At which biaxial strain in the (010) plane does the mean nearest-neighbour distance of Cd4P6ICl (C2) reach 2.4495 Å, within 0.0009 Å? I answer this question with PBE calculations in VASP. I can only run the calculation at the following settings: -1.6, -0.8, 0, +0.8 and +1.6 %.

The first run, at +1.6 %, gives 2.4587 Å. My result is too high at this point. Since stretching a crystal usually moves its atoms apart, the next setting should be 0 %. It gives 2.4495 Å. That is close enough to the target of 2.4495 Å, and I stop after two runs.